At which biaxial strain in the (001) plane does the volume per atom of TiAl2 (Cmmm) reach 15.7 Å³, within 0.1 Å³? We answer this with PBE calculations in SIESTA 5.4.2. Runs can be carried out at -1.5, -0.75, 0, +0.75 and +1.5 % but not in between or beyond these settings.

We start at 0 %, which gives 16.0 Å³.

So far the value is too high. Since stretching a crystal usually gives it more volume, the next run moves to the side that this points to, with −1.5 %, and gives 15.7 Å³.

This is close enough to the target of 15.7 Å³, within the tolerance, and the search ends after two runs.